## BaHfZn2 (P4/mmm): the strain along [110] under uniaxial stress that gives a chosen volume per atom

Calculations with PBEsol in the unnamed plane-wave code are used to find the strain along [110] under uniaxial stress that brings the volume per atom of BaHfZn2 (P4/mmm) to 22.74 Å³, within 0.03 Å³. Calculations can be done at -2, -1, 0, +1 and +2 % and at no other setting.

At 0 %, the first run gives 22.60 Å³. It is known that stretching a crystal usually gives it more volume. With the current value too low, the search continues at +1 %, which yields 22.74 Å³. This meets the target. The setting +1 % gives 22.74 Å³, reached in two runs.